Among 13 films that contain iron, one with a net spin moment per atom of 0.494 μB, within 0.090 μB, is sought. Candidates are calculated one at a time with r2SCAN+rVV10 in VASP 6.6.1. Before these calculations, the structures were relaxed with PBEsol. The following table gives, for each candidate, the density of states near the Fermi level obtained in earlier calculations.

```
candidate       crystal structure    film  DOS within 0.2 eV of the Fermi level (states/eV per atom)
Fe3Pd(111)             Cu3Au type   4.2 Å                                                      1.074
FeRu(001)                   Fd-3m   3.7 Å                                                      1.176
FePdSi4(11-20)               R-3m   3.8 Å                                                      0.428
MnAlFe2(110)              Heusler   6.0 Å                                                      0.748
LiFe6Ge4(0001)               R-3m  19.1 Å                                                      0.458
Fe4Co(001)                 I4/mmm  14.1 Å                                                      0.692
AlFe3(111)             Cu3Au type   6.2 Å                                                      0.650
FeB4(010)                    Pnnm   5.3 Å                                                      0.323
MnFeCoNi(110)                Pmm2   4.0 Å                                                      0.702
Fe3Ge(111)             Cu3Au type   8.3 Å                                                      0.688
FePd(10-10)             NiAs type   4.6 Å                                                      0.807
Fe2B(101)                  I4/mcm   8.0 Å                                                      0.434
Fe2PdPt(100)               I4/mmm   7.6 Å                                                      0.759
```

Among films that contain iron, a higher density of states near the Fermi level has mostly come with a larger net spin moment per atom in earlier results, which guides the selection.

For FePd(10-10), the first candidate, the net spin moment per atom comes out as 1.704 μB. Since the result lies above the target, the next candidate should have a lower density of states near the Fermi level. The choice is Fe2B(101) (0.434 states/eV per atom), giving 1.588 μB. Too high. Moving to a lower density of states near the Fermi level, the next candidate is FeB4(010) (0.323 states/eV per atom), which gives 0.201 μB. The last two results, joined by a straight line, point to a density of states near the Fermi level of about 0.346 states/eV per atom. Of the remaining crystals, FePdSi4(11-20), with 0.428 states/eV per atom, is closest and gives 0.230 μB. After four runs, the search closes without a match. The guiding rule and the data gathered point to a density of states near the Fermi level between 0.428 states/eV per atom and 0.434 states/eV per atom, but none of the remaining candidates lies there. The nearest value obtained was that of FePdSi4(11-20), at 0.230 μB.